Candidates: 8 crystals with the cubic perovskite structure. Wanted: an elastic constant C12 of 18.0 GPa, allowing 3.0 GPa. Each is calculated in turn with LDA in Quantum ESPRESSO.

Table of formation energies for the candidates, taken from earlier calculations:

```json
[
  {"candidate": "LiPbH3", "formation energy (eV/atom)": 0.0568},
  {"candidate": "RbAgF3", "formation energy (eV/atom)": -2.0288},
  {"candidate": "BaLiH3", "formation energy (eV/atom)": -0.6796},
  {"candidate": "BaTaO3", "formation energy (eV/atom)": -3.2927},
  {"candidate": "BaZrO3", "formation energy (eV/atom)": -3.6786},
  {"candidate": "NaTaO3", "formation energy (eV/atom)": -2.9427},
  {"candidate": "SrTiO3", "formation energy (eV/atom)": -3.5792},
  {"candidate": "BaNbO3", "formation energy (eV/atom)": -3.2693}
]
```

Guide for the search: among crystals with the cubic perovskite structure, the formation energy and the elastic constant C12 have mostly moved in opposite directions in earlier results, a higher formation energy going with a lower elastic constant C12.

For BaZrO3, taken first, the calculated elastic constant C12 is 88.2 GPa.

The value is too high, so the next pick has a higher formation energy. BaLiH3, with -0.6796 eV/atom, gives 17.4 GPa.

This crystal meets the target of 18.0 GPa. Search ended after two runs.